For Ca3In (Fm-3m), a density of 3.070 g/cm³ is targeted, with a tolerance of 0.008 g/cm³. The biaxial strain in the (111) plane is varied, and each setting is calculated with PBEsol in VASP. Runs could be carried out at -0.75, 0, +0.75 and +1.5 % and at no other setting.

A first calculation is made at 0 %. It yields 3.128 g/cm³. The value obtained so far was too high. It is known that stretching a crystal usually lowers its density. The next run therefore used +1.5 %, on the side this points to. It gave 3.049 g/cm³. Drawing a straight line through the last two points places the target near +1.10 %. At +0.75 %, the nearest setting, the result is 3.088 g/cm³. The search ends without a setting that meets the target. The results for the neighbouring settings +0.75 % and +1.5 % enclose the target of 3.070 g/cm³. Both lie outside the tolerance. The better of the two is +0.75 %, which gives 3.088 g/cm³. Interpolating linearly between them gives about +1.10 % for the target.

The complete set of runs is given below in the order of execution.

| strain (%) | density (g/cm³) |
|---|---|
| 0 | 3.128 |
| 1.5 | 3.049 |
| 0.75 | 3.088 |